**Matching a required band gap within a set of crystals of space group Cm**

Among 14 crystals of space group Cm, the search looks for one with a band gap of 1.29 eV, within 0.20 eV. Each candidate is calculated separately with r2SCAN in GPAW 26.7.0. The crystal structures were relaxed beforehand with a different method, PBE. Each candidate's mean atomic mass is available in advance and appears in the table below.

```
candidate      mean atomic mass (u)
Al4Sb2AsP                     57.17
Al4Ga3As6P                    56.97
NbAsBr                        82.58
Al3GaAsP3                     39.81
Al2Ga3Sb2As2P                 68.75
Al2Ga4SbPN4                   45.13
Y2HfTiO7                      46.92
ScTa2GaO8                     50.38
AlGa7As8                      69.65
Al2Ga2InAs4P                  63.89
Cd4B3SbO10                    42.43
ZrSn3Te2S6                    74.58
YGa4InN6                      47.22
Ti7TaSiC3                     48.34
```

Earlier results for crystals of space group Cm show that those with a higher mean atomic mass mostly have a smaller band gap. The search uses this to choose the next candidate. First calculated is YGa4InN6. Its band gap comes out as 1.80 eV. To lower the result, the search moves to a higher mean atomic mass, choosing ScTa2GaO8 (50.38 u). Its result is 3.98 eV. For ScTa2GaO8, the result moved the wrong way. The mean atomic mass is therefore not the only factor, and the search continues. Since the value is above the target, a crystal with a higher mean atomic mass is chosen next. This is ZrSn3Te2S6, at 74.58 u, and it gives 0.00 eV. The linear estimate from the last two results is a mean atomic mass of about 66.74 u. The closest remaining candidate is Al2Ga3Sb2As2P, with 68.75 u. It gives 0.75 eV. The last two results define a straight line that meets the target at a mean atomic mass of about 64.55 u. The nearest remaining candidate, Al2Ga2InAs4P at 63.89 u, yields 1.19 eV. The value meets the target 1.29 eV within the tolerance, so this crystal is the result of the search.